Among 17 crystals of three elements, the one with a maximum zone-centre phonon frequency without LO shift of 279 cm⁻¹ is to be found, to within 20 cm⁻¹. The candidates are calculated one at a time in VASP with PBE+D3.

The table below gives the known mean atomic mass of all candidates.

| candidate | structure | mean atomic mass (u) |
|---|---|---|
| Mg3ZnS4 | Cmmm | 33 |
| ZnCdO2 | P3m1 | 52 |
| Cd2TeSe | P3m1 | 108 |
| Mg3ZnSe4 | Cmmm | 57 |
| CuAgO | Cmme | 62 |
| Hg2TeS | P-4m2 | 140 |
| LiSbTe2 | R-3m | 96 |
| Cd2TeS | P-4m2 | 96 |
| InB3As4 | P-43m | 56 |
| Al2SbP | P-4m2 | 52 |
| MgGeN2 | P3m1 | 31 |
| K2BrCl | P4/mmm | 48 |
| In2SeS | P-6m2 | 85 |
| BaSnO3 | cubic perovskite | 61 |
| Al3InAs4 | P-43m | 62 |
| Zn2AgAu | Heusler | 109 |
| Zn2TeS | P-4m2 | 73 |

In earlier results for crystals of three elements, crystals with a higher mean atomic mass mostly showed a lower maximum zone-centre phonon frequency without LO shift. Candidates are therefore picked with this trend in mind.

To begin with, the maximum zone-centre phonon frequency without LO shift of Zn2AgAu is calculated. It is 135 cm⁻¹. This result is too low, so a crystal with a lower mean atomic mass is chosen next: LiSbTe2, whose mean atomic mass is 96 u. It gives 218 cm⁻¹. By a linear estimate through the last two points, a mean atomic mass of about 86 u would be needed. Of the candidates not yet calculated, In2SeS comes nearest, at 85 u, and its result is 269 cm⁻¹. This crystal is therefore the one that was looked for, and the search is complete.